## Screening crystals that contain selenium by density

Which of 11 crystals that contain selenium has a density of 4.418 g/cm³, within 0.100 g/cm³? The density is calculated for one candidate at a time, with PBEsol in Quantum ESPRESSO 7.5. The table lists the known mean atomic mass of each candidate:

```json
[
  {"candidate": "SnPbSeO2 (P4/mmm)", "mean atomic mass (u)": 87.4},
  {"candidate": "Cu8SeSO2 (F-43m)", "mean atomic mass (u)": 54.3},
  {"candidate": "Zn6SeS5 (P3m1)", "mean atomic mass (u)": 52.6},
  {"candidate": "CaSe (CsCl type)", "mean atomic mass (u)": 59.5},
  {"candidate": "In2HgSe4 (I-4)", "mean atomic mass (u)": 106.6},
  {"candidate": "BeCdSe2 (P-4m2)", "mean atomic mass (u)": 69.8},
  {"candidate": "InSb3Se2O4 (Amm2)", "mean atomic mass (u)": 70.2},
  {"candidate": "Zn3HgSe2S2 (Cm)", "mean atomic mass (u)": 77.3},
  {"candidate": "Hg2TeSe (R-3m)", "mean atomic mass (u)": 151.9},
  {"candidate": "Sc2Au2Se3O3 (C2)", "mean atomic mass (u)": 76.9},
  {"candidate": "Cd6Te2SeS3 (Pmm2)", "mean atomic mass (u)": 92.1}
]
```

Among crystals that contain selenium, a higher mean atomic mass mostly goes with a higher density. Earlier results show this. We use it to pick the next candidate.

First up: Zn3HgSe2S2, with a density of 5.804 g/cm³.

That is too high. So a crystal with a lower mean atomic mass comes next: Cu8SeSO2, whose mean atomic mass is 54.3 u. It gives 5.564 g/cm³.

Too high. We move to a lower mean atomic mass and pick Zn6SeS5 (52.6 u). The result is 4.445 g/cm³.

It meets the tolerance. This crystal is the answer, found after three runs.